We want to know at what biaxial strain in the (001) plane the volume per atom of K3TeF (Pm-3m) comes to 27.56 Å³, give or take 0.10 Å³. To find out, we run PBEsol in GPAW. Runs can only be done at the following settings: -2.4, -1.2, 0, +1.2 and +2.4 %.

The first setting is 0 %, which gives 28.34 Å³. The result so far is too high. Since stretching a crystal usually gives it more volume, the next run uses −2.4 %, which gives 27.32 Å³. With the target between the results at −2.4 % and 0 %, the next setting is −1.2 %, which gives 27.83 Å³. No available setting hits the target. The settings −2.4 % and −1.2 % are neighbours, and 27.56 Å³ falls between their results without either coming close enough. The best we have is −2.4 %, which gives 27.32 Å³. Interpolating linearly between them, the target would be reached at about −1.8 %.

To keep track of what was done, the runs are summarised here in the order they were made.

| strain (%) | volume per atom (Å³) |
|---|---|
| 0 | 28.34 |
| −2.4 | 27.32 |
| −1.2 | 27.83 |